**Crystals of space group Cmmm screened by Fermi velocity**

This search looks among 12 crystals of space group Cmmm for a Fermi velocity of 2.673 ×10⁵ m/s within 0.200 ×10⁵ m/s. Candidates are taken one by one, and each is calculated with PBEsol in FLEUR MaX-R8.1. All calculations start from structures previously relaxed with PBE. Each candidate is listed with its mean atomic mass, which is known beforehand.

```
candidate,mean atomic mass (u)
ReW,185.0
HfTaSi2,103.9
TaMo,138.4
ZrTiGe2,71.1
CoNi2Pd,70.7
CrW,117.9
CoNi2Ru,69.3
AlMo,61.5
TaMn,117.9
Ta3Nb,158.9
HfVSi2,71.4
Ni3Pd,70.6
```

Among crystals of space group Cmmm, a higher mean atomic mass has mostly gone with a higher Fermi velocity in earlier results. This guides which candidate to try next. ZrTiGe2 is the first candidate. Its result is 3.374 ×10⁵ m/s. The value is too high. CoNi2Ru, whose mean atomic mass is lower at 69.3 u, comes next and gives 2.593 ×10⁵ m/s. The result is within the tolerance, so this is the crystal we were looking for.